We look for the pressure at which In2AsP (P-4m2) has a density of 5.19 g/cm³, within 0.01 g/cm³, using GFN1-xTB calculations in tblite 0.8.0. Calculations are available only at the following settings: 0, 1, 2 and 4 GPa.

At 0 GPa, the result is 5.11 g/cm³.

So far the result is too low. It is known that pressure raises the density. The search therefore continues with 2 GPa and obtains 5.27 g/cm³.

Drawing a straight line through the last two results puts the target near 1.0 GPa. At the nearest setting, 1 GPa, the result is 5.19 g/cm³.

That falls within the tolerance, which ends the search. It took three runs in total.